Band gap across crystals of three elements

Which of 12 crystals of three elements gives a band gap of 2.669 eV? We accept results within 0.200 eV. Calculations use HSE03 in VASP, one candidate at a time. Structure relaxation was done separately, with PBEsol. Known values of mean atomic mass for the candidates:

```
candidate,structure,mean atomic mass (u)
Hg2SeS,Cm,128.1
NaHO,R3m,13.3
BaHCl,P6_3/mmc,57.9
ScAgO2,P6_3/mmc,46.2
TiPtSi,Pnma,90.3
SnSiO4,P321,35.1
PbZrO3,P4mm,69.3
BeAgSb,P6_3mc,79.5
HfTiO4,I4_1/amd,48.4
MgZnTe2,P3m1,86.2
AlGa3Sb4,Cm,90.4
PbTiO3,R3m,60.6
```

In earlier results for crystals of three elements, candidates whose mean atomic mass is higher mostly have a band gap that is smaller. We rely on this when choosing.

First up is ScAgO2, with a band gap of 3.395 eV.

This is too high. So we pick a crystal with a higher mean atomic mass: PbTiO3, at 60.6 u. It gives 3.094 eV.

From a linear estimate, the target sits at a mean atomic mass of about 80.9 u. BeAgSb (79.5 u) is the closest candidate left. We get 0.000 eV.

Too low. We move to a lower mean atomic mass and try PbZrO3 (69.3 u). The result is 2.977 eV.

After four runs, the search ends without a match. The results point to a mean atomic mass between 69.3 u and 79.5 u for the wanted crystal. No candidate left to try has a mean atomic mass in that window. The nearest value came from PbZrO3, with 2.977 eV.